Finding the strain along [100] under uniaxial stress at which CuSbS2 (Pnma) reaches a target volume per atom

We sought the strain along [100] under uniaxial stress at which the volume per atom of CuSbS2 (Pnma) reaches 19.82 Å³, within 0.03 Å³, using PBEsol calculations in the unnamed plane-wave code. Within this study, runs can be made at -1.5, 0, +1.5 and +3 % and at no other setting.

The first run, at 0 %, gives 20.00 Å³. At this stage the result was too high. It is known that stretching a crystal usually gives it more volume, so -1.5 % was chosen next, giving 19.83 Å³. This lies within the tolerance, and the search for 19.82 Å³ ended after two runs.